**Matching a required Young's modulus within a set of crystals that contain vanadium**

Among 13 crystals that contain vanadium, a crystal with a Young's modulus of 70.26 GPa, within 6.00 GPa, was sought. Candidates were calculated one after another using PET-OMat-S+D3(BJ) in UPET 0.3.1.

For each candidate, mean nearest-neighbour distance was available from earlier calculations and is shown here.

| candidate | mean nearest-neighbour distance (Å) |
|---|---|
| LaYV2O8 (I-4m2) | 1.8448 |
| VCl2 (CdI2 type) | 2.4712 |
| VSnS4 (P3m1) | 2.4687 |
| HfVCl8 (P2) | 2.3058 |
| Cs2V2I3Br3 (P-3m1) | 2.9503 |
| ZrVSnS6 (P3m1) | 2.5010 |
| V2Sn2SeS7 (P3m1) | 2.4772 |
| LuVS4 (I4_1/amd) | 2.2284 |
| TaVO4 (R-3m) | 2.0795 |
| TaV3O10 (P1) | 1.7775 |
| VReMo2S8 (Imm2) | 2.3707 |
| Cs2V2I3Br3 (P-6m2) | 2.9560 |
| Y2VAlO7 (Cm) | 1.8378 |

In earlier results for crystals that contain vanadium, a lower Young's modulus was mostly found where the mean nearest-neighbour distance was larger. This trend guided the search.

1. Starting with VCl2, the result was 31.91 GPa.
2. Being too low, the value called for a crystal with a smaller mean nearest-neighbour distance. LuVS4, at 2.2284 Å, was chosen and gave 61.28 GPa.
3. The last two results, joined by a straight line, suggested a mean nearest-neighbour distance of about 2.1542 Å. The next run was therefore for TaVO4, at 2.0795 Å, and gave 309.88 GPa.

Outcome of the search: no match. Following the results and the rule used to choose candidates, the mean nearest-neighbour distance of the wanted crystal was expected to lie between 2.0795 Å and 2.2284 Å. No untried candidate was in that window. The closest value, 61.28 GPa, came from LuVS4.